The maximum zone-centre phonon frequency without LO shift of 8 crystals of space group P3m1 is calculated one candidate at a time, with MACE-MPA-0+D3(BJ) in MACE, until one comes within 20.0 cm⁻¹ of 150.5 cm⁻¹. For each candidate, the bulk modulus has been determined in earlier calculations:

| candidate | bulk modulus (GPa) |
|---|---|
| YAlN2 | 140.7 |
| Zn3Cd2HgSe6 | 54.4 |
| Ba2SrTi3O9 | 126.7 |
| In4I3Cl | 5.5 |
| Ga2BiN3 | 133.3 |
| YScInN3 | 174.0 |
| ScAlInN3 | 221.3 |
| MgZnCdSe3 | 51.2 |

For crystals of space group P3m1, a higher bulk modulus has in earlier results usually been accompanied by a higher maximum zone-centre phonon frequency without LO shift. The next candidate was selected accordingly. The first candidate is Zn3Cd2HgSe6, with a calculated maximum zone-centre phonon frequency without LO shift of 224.5 cm⁻¹. The value exceeds the target. The next candidate therefore has a lower bulk modulus: MgZnCdSe3, at 51.2 GPa, which gives 309.2 cm⁻¹. The calculation for MgZnCdSe3 moved the result away from the target, in contradiction to the rule of thumb. The bulk modulus alone does not decide the outcome, and further candidates are calculated. Since the result is too high, In4I3Cl is chosen next for its lower bulk modulus of 5.5 GPa. Its calculated value is 155.2 cm⁻¹. Its value lies within the tolerance, and it is thus the crystal sought.